Searching among films that contain gold for a given work function

Among 11 films that contain gold, one is sought whose work function equals 3.278 eV to within 0.080 eV. Candidates are calculated one by one with PBEsol in VASP.

Values of the mean nearest-neighbour distance from earlier calculations are given below for all candidates.

<table>
<tr><th>candidate</th><th>crystal structure</th><th>film</th><th>mean nearest-neighbour distance (Å)</th></tr>
<tr><td>Al2Au5(311)</td><td>–</td><td>9 Å, Al at the surface</td><td>2.595</td></tr>
<tr><td>CuAu2(0001)</td><td>P-3m1</td><td>13.2 Å</td><td>2.645</td></tr>
<tr><td>Mg2AuHg(0001)</td><td>–</td><td>8 Å, Hg at the surface</td><td>2.738</td></tr>
<tr><td>Co3Au(111)</td><td>Cu3Au type</td><td>4.2 Å</td><td>2.413</td></tr>
<tr><td>LaAu(010)</td><td>Cmcm</td><td>11.4 Å</td><td>3.086</td></tr>
<tr><td>AuPt3(001)</td><td>C2/c</td><td>6.9 Å</td><td>2.744</td></tr>
<tr><td>AuGe2(311)</td><td>–</td><td>8 Å, Ge at the surface</td><td>2.584</td></tr>
<tr><td>Zr2Au(101)</td><td>I4/mmm</td><td>9.4 Å</td><td>2.932</td></tr>
<tr><td>LaAuGe(11-20)</td><td>P6_3mc</td><td>6.7 Å</td><td>2.776</td></tr>
<tr><td>GaInAu2Ge(0001)</td><td>–</td><td>13 Å, Ge at the surface</td><td>2.617</td></tr>
<tr><td>AuPt(101)</td><td>P4/mmm</td><td>3.7 Å</td><td>2.694</td></tr>
</table>

In earlier results for films that contain gold, the mean nearest-neighbour distance and the work function mostly move in opposite directions: a larger mean nearest-neighbour distance comes with a smaller work function. The search uses this.

The calculation for AuGe2(311), the first candidate, yields 4.549 eV.

The value lies above the target. Next comes LaAuGe(11-20), which has a larger mean nearest-neighbour distance, namely 2.776 Å, and gives 3.850 eV.

The last two results, taken on a straight line, point to a mean nearest-neighbour distance near 2.933 Å. The next candidate is therefore Zr2Au(101), at 2.932 Å, which gives 3.309 eV.

Zr2Au(101) meets the target with 3.309 eV.